# Search over strain along [1-100] under uniaxial stress for a prescribed mean nearest-neighbour distance of Ga2InN3 (P3m1)

To identify the strain along [1-100] under uniaxial stress giving a mean nearest-neighbour distance of 1.9799 Å (tolerance 0.0005 Å) for Ga2InN3 (P3m1), we performed MACE-MPA-0 calculations in MACE at several settings. Runs are available at -2.4, -1.2, 0, +1.2 and +2.4 % and at no other settings.

At +2.4 %, the calculated value is 1.9869 Å. Given that stretching a crystal usually moves its atoms apart, and that the value found so far is too high, the search continues at 0 %. The result there is 1.9833 Å.

The last two values, joined by a straight line, point to about -2.3 %. Since -2.4 % is the closest available setting, it was used next and gives 1.9768 Å. A linear estimate based on the last two points places the target near -1.3 %. We therefore ran at -1.2 %, the closest setting available, and obtained 1.9799 Å. This lies within the tolerance, and the search ends here.